## Target pressure of Na2S (antifluorite): search over isotropic strain

For Na2S (antifluorite), the isotropic strain is varied until the pressure is −1.4 GPa within 0.1 GPa. All runs use PBE in the unnamed plane-wave code. No settings other than -3, -2.5, -2, -1, -0.5, +1, +1.5, +2 and +2.5 % are available for runs.

The first run, at +2.5 %, gives −1.8 GPa.
The value so far is too low. Since compressing the lattice raises the pressure, the next run uses −0.5 %, which gives 0.4 GPa.
By a straight line through the last two runs, the target lies near +1.95 %. At +2 %, the nearest available setting, the result is −1.5 GPa.
This meets the target within the tolerance. The search ends after three runs.